Finding the biaxial strain in the (001) plane that gives InHO2 (Pmn2_1) a chosen volume per atom

We want the volume per atom of InHO2 (Pmn2_1) to come to 9.953 Å³, within 0.020 Å³, and ask which biaxial strain in the (001) plane achieves this. The answer comes from PBE calculations in VASP. Only the settings -3.6, -2.4, -1.2 and 0 % are open to calculation, and no values in between can be tried.

The search opens with a run at 0 %, which gives 10.405 Å³. So far the value is too high. Physics gives a clear hint here: stretching a crystal usually gives it more volume. Following that hint, we move to −2.4 % and obtain 10.107 Å³. A linear estimate from the last two runs puts the target near −3.6 %. The nearest setting we can use is −3.6 %, and it gives 9.959 Å³. This is within the tolerance, and the search ends here after three runs.